Finding the biaxial strain in the (001) plane that gives NiSiGe (half-Heusler) a chosen in-plane stress

The aim is to set the biaxial strain in the (001) plane so that NiSiGe (half-Heusler) reaches an in-plane stress of 1.7 GPa, to within 0.3 GPa. Calculations with PBEsol in GPAW are used for this. Runs are only possible at -2, -1, +1 and +2 %.

To begin, we take +2 %. This yields 3.1 GPa. The result so far is too high. Physics gives a guide here: more stretching needs more tensile stress. Following it, we choose +1 % and obtain 1.5 GPa. This is within the tolerance, so the search ends.